For CsCdCl3 (cubic perovskite), the aim is a volume per atom of 30.1 Å³, within 0.1 Å³, by adjusting the pressure. Each run is calculated with PET-OMat-S in UPET 0.3.1. Calculations are available only at 0, 0.5, 1 and 1.5 GPa.

At 0 GPa, the first run yields 30.3 Å³.

The value so far is too high. Since pressure lowers the volume per atom, the next setting is 0.5 GPa, which gives 29.8 Å³.

Between the neighbouring settings 0 GPa and 0.5 GPa the value passes through the target of 30.1 Å³, but neither result is within the tolerance. Of the two, 0 GPa comes closest, with 30.3 Å³. Interpolating linearly, the target would be reached near 0.20 GPa.